# Which share of Ge replaced by Si gives GeC (P-6m2) the volume per atom we want?

I want the volume per atom of GeC (P-6m2) to come to 11.972 Å³, within 0.070 Å³, and I search for the share of Ge replaced by Si that achieves this with PBEsol calculations in Quantum ESPRESSO. Runs are available at 0, 16.7, 50, 83.3 and 100 % and at no other setting.

My first run, at 0 %, gives 12.210 Å³.

Because the first setting was already the last one available in its direction, a value that is too high leaves me with one side to search. I pick 16.7 % and obtain 11.971 Å³. The result lies within the tolerance, so I am done after two runs.